The task was to set the pressure so that Re3B (Cmcm) had a mean nearest-neighbour distance of 2.224 Å, within 0.002 Å. Calculations with PET-MAD-S 1.6 in UPET 0.3.1 answered it. We could run the calculations at 0, 5, 10, 15 and 20 GPa and at no other settings.

The search began at 0 GPa, which gave 2.230 Å.
The current value was too high. The next step followed from the fact that pressure usually brings the atoms closer together. We chose 5 GPa. It gave 2.220 Å.
0 GPa and 5 GPa were neighbouring settings. The target of 2.224 Å lay between their results. Neither result was within the tolerance. The closer one was 5 GPa, at 2.220 Å. A straight line between the two results reached the target at about 3.0 GPa.